Among 10 single layers, the workflow searches for one with an ionisation energy of 6.241 eV within 0.050 eV. The ionisation energy is obtained from vdW-DF2 calculations in SIESTA 5.4.2, one candidate at a time. The calculations start from structures that were relaxed earlier with PBE+D3(BJ). Earlier calculations provide the band gap for every candidate, as shown in the following table.

| candidate | band gap (eV) |
|---|---|
| ZrGeTe4 | 0.69 |
| P | 0.88 |
| In3Se2S | 1.71 |
| MoSeS | 1.59 |
| SiP2 | 1.54 |
| GaTe | 1.56 |
| HfS3 | 1.18 |
| ZrHfS4 | 1.13 |
| BiSbTe3 | 1.00 |
| W4MoS10 | 1.88 |

In earlier results for single layers, the ionisation energy mostly rises with the band gap, so that a larger band gap goes with a higher ionisation energy. The candidates are chosen accordingly. The first crystal to be calculated is P, and the result is 5.051 eV. Because the value is too low, the search turns to In3Se2S, which has a larger band gap (1.71 eV). The calculation gives 6.225 eV. The search is complete after two runs, because this crystal matches the target within the tolerance.